The thickness of a film with (001) faces is sought at which the density of states near the Fermi level of Pd (fcc) comes to 2.136 states/eV per atom, to within 0.002 states/eV per atom. Runs use PBEsol with GPAW 26.7.0. The answer is limited to the computed settings, which are 3.9, 7.8, 11.6 and 15.5 Å.

At 11.6 Å, the starting point, the result is 2.139 states/eV per atom. The value lies above the target, and a probe at 15.5 Å follows to find the direction. It returns 2.183 states/eV per atom. The last step went the wrong way, so 7.8 Å, on the other side, is next. It gives 2.135 states/eV per atom. With this run the target of 2.136 states/eV per atom is reached within the tolerance, after three runs in all.